**Control of lattice parameter c in MgZn4O5 (Imm2) by share of O replaced by S**

We determine the share of O replaced by S at which the lattice parameter c of MgZn4O5 (Imm2) reaches 4.53 Å to within 0.05 Å, using r2SCAN calculations in the unnamed plane-wave code. The settings considered here are limited to 0, 40, 60, 80 and 100 %.

An initial run at 60 % yields 4.97 Å. With the result too high and only one point available, the trend cannot be inferred, so we also calculate at 100 %, obtaining 5.44 Å. The last two runs, joined by a straight line, indicate a setting of about 23 %. The nearest available choice is 40 %, returning 4.82 Å. From a linear estimate through the last two points, the target should lie at roughly 12 %. At 0 %, the closest available setting, we obtain 4.54 Å. The target is reproduced within the tolerance, and the search terminates at this point.